Locating a target mean nearest-neighbour distance among crystals that contain silicon

The search covers 9 crystals that contain silicon, with a mean nearest-neighbour distance of 2.437 Å, within 0.030 Å, as the aim. One candidate at a time is calculated with PBE in GPAW 26.7.0. The table gives the known mean atomic mass of each candidate.

| candidate | mean atomic mass (u) |
|---|---|
| Si7Ge (P-43m) | 34 |
| ZrSi4GeN8 (R3m) | 28 |
| Mg2SiGeN4 (Pc) | 26 |
| TiVSi4 (F222) | 35 |
| Si3Ge13 (Cm) | 64 |
| Hf2SiPb (Pmn2_1) | 148 |
| Ni2RuSi6 (P-3m1) | 43 |
| V2Pd2Si3Ge (Pm) | 59 |
| Si4Ge5Sn2C (P3m1) | 60 |

Since earlier results for crystals that contain silicon mostly pair a higher mean atomic mass with a larger mean nearest-neighbour distance, the search is steered accordingly.

1. The first candidate is Mg2SiGeN4, with a mean nearest-neighbour distance of 1.859 Å.
2. Since the result is too low, Si3Ge13 is taken next, with its higher mean atomic mass of 64 u. It gives 2.459 Å.

This crystal matches the target, and the search ends here.